# Matching a required net spin moment per atom among films that contain antimony

One at a time, candidates from 10 films that contain antimony are calculated with PBE in VASP 6.6.1 until one shows a net spin moment per atom of 0.38 μB, within 0.05 μB.

The mean nearest-neighbour distance of every candidate is known from previous calculations and is collected in the following table.

```
candidate	crystal structure	film	mean nearest-neighbour distance (Å)
Fe2Sb3As(010)	–	13 Å, As at the surface	2.47
ErSb(001)	rock salt	6.2 Å	3.14
Mn2BiSb(11-20)	P-6m2	4.2 Å	2.68
GdYSb2(11-20)	R-3m	4.4 Å	2.99
Fe3Sb4P2(010)	–	10 Å, P at the surface	2.36
MnSb4(110)	C2/m	3.9 Å	2.67
FeSbO4(110)	I4_1md	7.1 Å	1.92
Cr3Sb2As(10-10)	–	10 Å, As at the surface	2.66
FeRh2Sb(100)	I4/mmm	6.1 Å	2.65
TaCoSb(110)	half-Heusler	4.2 Å	2.42
```

Earlier results for films that contain antimony show that those with a larger mean nearest-neighbour distance mostly have a larger net spin moment per atom. This relation guides the choice among the candidates.

1. For Cr3Sb2As(10-10), the first candidate, the calculated net spin moment per atom is 1.48 μB.
2. This is too high, so a crystal with a smaller mean nearest-neighbour distance comes next: FeSbO4(110), with a mean nearest-neighbour distance of 1.92 Å. It gives 0.39 μB.

This crystal meets the target, and the search ends after two runs.